For SiSn (zinc blende), the thickness of a hydrogen-capped film with (110) faces giving an ionisation energy of 4.923 eV, with a tolerance of 0.030 eV, was searched for. The calculations were carried out at the HSE06@PBE level using GPAW. The calculations were based on structures relaxed in advance with PBE. Only the settings 4.3, 6.4, 8.6 and 10.7 Å can be used for the runs.

At 6.4 Å, a value of 5.063 eV was obtained in the first run.

With the value above the target and only one run available, a second point was required. At 8.6 Å, 4.926 eV was obtained.

The tolerance is met, and the search is concluded with two runs in total.